## The density of NbWAsP3 (Cm) and the pressure needed to hit the target

I wanted to find the pressure at which NbWAsP3 (Cm) has a density of 8.08 g/cm³ (tolerance 0.03 g/cm³), so I ran GPAW with PBEsol at several settings. Of all the settings, only 0, 4, 8 and 16 GPa are open to me for runs.

The first calculation was at 8 GPa. It came out at 8.27 g/cm³. The value so far was too high. Since pressure raises the density, I knew which side to go to, and the next run at 0 GPa gave 7.92 g/cm³. A linear estimate from the two latest runs gives about 3.7 GPa. The nearest available setting is 4 GPa, and there the result was 8.10 g/cm³. This meets the target of 8.08 g/cm³ within the tolerance, and I ended the search after three runs.

Below are all the runs I just described, in the order I made them.

\begin{tabular}{lr}
\hline
pressure (GPa) & density (g/cm³) \\
\hline
8 & 8.27 \\
0 & 7.92 \\
4 & 8.10 \\
\hline
\end{tabular}